# The thickness of a film with (001) faces at which TaB (Cmcm) reaches a chosen work function

For TaB (Cmcm), the work function is to be brought to 3.95 eV, within 0.01 eV, by choosing the thickness of a film with (001) faces. Calculations with WC in GPAW at different settings settle the question. The geometries were taken from an earlier relaxation with PBEsol, a method different from the one used here. Here the available settings are 4.7, 6.3, 7.9 and 9.4 Å, and results exist for no others.

Starting at 6.3 Å, the result is 3.73 eV. The result falls short of the target, and one run cannot tell us which way to go. A second run at 9.4 Å gives 3.67 eV. The last step went the wrong way, so the next run is at 4.7 Å, on the other side. It gives 3.95 eV. This is within the tolerance, so the search ends here after three runs.